## Finding a specified formation energy among crystals of space group C2/m

The question is which of 12 crystals of space group C2/m has a formation energy of -0.649 eV/atom, within 0.080 eV/atom. We calculate the formation energy for one candidate at a time, with r2SCAN in VASP. Earlier calculations already give the mean nearest-neighbour distance for every candidate. These values are collected in the following table.

| candidate | mean nearest-neighbour distance (Å) |
|---|---|
| Ag2Sb8O21 | 2.013 |
| GaIn5Sb6 | 2.962 |
| YScN2 | 2.302 |
| Ta6WSi7 | 2.502 |
| InCu2 | 2.567 |
| Zr3HfC4 | 2.337 |
| Ta2VMoC4 | 2.163 |
| TaNb2C3 | 2.233 |
| YIn4N5 | 2.306 |
| HfTa3O8 | 2.024 |
| Ge6Te2SeS3 | 2.617 |
| Cd8Se5S3 | 2.777 |

For crystals of space group C2/m, earlier results indicate that the formation energy is mostly higher when the mean nearest-neighbour distance is larger. The next candidate is chosen with this in mind.

For HfTa3O8, the first candidate, the formation energy is -3.038 eV/atom.

We are below the target and go to a larger mean nearest-neighbour distance: the calculation for Cd8Se5S3, with a mean nearest-neighbour distance of 2.777 Å, yields -0.664 eV/atom.

Hence this crystal is the one we set out to find, and the search ends.